Exercise: which of 10 films with (100) faces has a work function of 3.3 eV, within 0.1 eV? The work function is calculated with PBEsol in the unnamed plane-wave code, one candidate at a time. Start with what is known. Earlier calculations give the following mean nearest-neighbour distances for the candidates.

| candidate | crystal structure | film | mean nearest-neighbour distance (Å) |
|---|---|---|---|
| Na2CdSn(100) | – | 10 Å, Cd at the surface | 3.1293 |
| ZrSi2Ge2SnN8(100) | – | 14 Å, Zr at the surface | 1.8058 |
| CuAuSn8(100) | C222 | 6.4 Å | 2.6267 |
| BaMgZnGe2(100) | – | 9 Å, Zn at the surface | 2.7585 |
| BaCo2Ge2(100) | I4/mmm | 9.9 Å | 2.4621 |
| Ni4Mo(100) | I4/m | 11.3 Å | 2.4409 |
| Ta8Pt(100) | I4/mmm | 4.8 Å | 2.7010 |
| Nb8Au(100) | I4/mmm | 14.5 Å | 2.7631 |
| Fe2Co4Ni(100) | – | 10 Å, Co at the surface | 2.4111 |
| VO2(100) | Pnma | 13.9 Å | 1.8228 |

To choose, we look at earlier results for films with (100) faces. There, a smaller work function mostly goes with a larger mean nearest-neighbour distance.

First we calculate Fe2Co4Ni(100). This gives 4.6 eV. The value is above the target. The next candidate should have a larger mean nearest-neighbour distance. We take Na2CdSn(100), whose mean nearest-neighbour distance is 3.1293 Å. The result is 3.3 eV. This crystal is the one we were looking for.